How the share of Cr replaced by Al can be chosen to give Cr2CdS4 (spinel) a required density

We wish to determine the share of Cr replaced by Al that brings the density of Cr2CdS4 (spinel) to 3.86 g/cm³, to within 0.03 g/cm³. The calculations are made in UPET 0.3.1 with PET-OMat-S. Only the settings 0, 25, 50, 75 and 100 % are available for the calculations.

We begin at 25 % and obtain 4.01 g/cm³. This is too high. Since a single run does not tell us in which direction to go, we make a second run at 75 %, which gives 3.68 g/cm³.

A linear estimate from the last two runs places the target near 48 %. The closest setting we can use is 50 %, and there the result is 3.85 g/cm³. This lies within the tolerance, and we stop the search at this point.